## Identifying a crystal of suitable bulk modulus among crystals of space group Cm

To find a bulk modulus of 53.94 GPa within 4.00 GPa among 11 crystals of space group Cm, the candidates are calculated one by one with PET-OMAD-S in UPET. For each candidate, the volume per atom is known from earlier calculations and is given below.

| candidate | volume per atom (Å³) |
|---|---|
| MgCd5Te3Se2S | 30.2 |
| CsRb3Pd2C4 | 26.4 |
| Al4Ga3InAs2P6 | 21.5 |
| Mg3ZnO4 | 11.9 |
| AlIn4As4P | 26.4 |
| Zn5CdTeSe3S2 | 23.0 |
| Mg5CdTe3Se2S | 29.2 |
| AlGa2In2SbAs4 | 26.0 |
| Sc2AlGaB2N6 | 10.2 |
| Si4GeSn2C | 20.6 |
| Ba2Li2Cd3Sn3 | 26.5 |

Within crystals of space group Cm, earlier results link a larger volume per atom to a smaller value of bulk modulus in most cases. The candidates are chosen accordingly.

First, Sc2AlGaB2N6 is calculated, giving a bulk modulus of 166.02 GPa. The result lies above the target. The search therefore moves to Mg5CdTe3Se2S, whose volume per atom is larger at 29.2 Å³, and obtains 40.89 GPa. From a linear estimate, the target corresponds to a volume per atom of about 27.2 Å³. The search continues with Ba2Li2Cd3Sn3, whose volume per atom of 26.5 Å³ is nearest, and obtains 33.76 GPa. Against the rule of thumb, the result for Ba2Li2Cd3Sn3 lies further from the target. The volume per atom alone does not determine the outcome, so the search proceeds. To raise the value, the next candidate is Zn5CdTeSe3S2, with a smaller volume per atom of 23.0 Å³. Its result is 60.70 GPa. The last two results, joined by a straight line, point to a volume per atom of about 23.9 Å³. AlGa2In2SbAs4, with 26.0 Å³, is the closest remaining candidate and gives 56.23 GPa. This crystal matches the target 53.94 GPa, so the search stops here after five runs.